### Finding the pressure that gives Nb4AlC3 (P6_3/mmc) a chosen mean nearest-neighbour distance

The goal is to find the pressure that gives Nb4AlC3 (P6_3/mmc) a mean nearest-neighbour distance of 2.2554 Å, within 0.0010 Å. Calculations with PBEsol in VASP are used for this. We were limited to runs at 0, 2, 4 and 8 GPa.

I started at 0 GPa. This gives 2.2672 Å. So far the result is too high. Since pressure usually brings the atoms closer together, the next setting should be 2 GPa. The run with 2 GPa gives 2.2614 Å. A straight line through the last two runs reaches the target at about 4.1 GPa. The nearest available setting is 4 GPa. It gives 2.2557 Å. The result matches 2.2554 Å within the tolerance. So the search stops after three runs.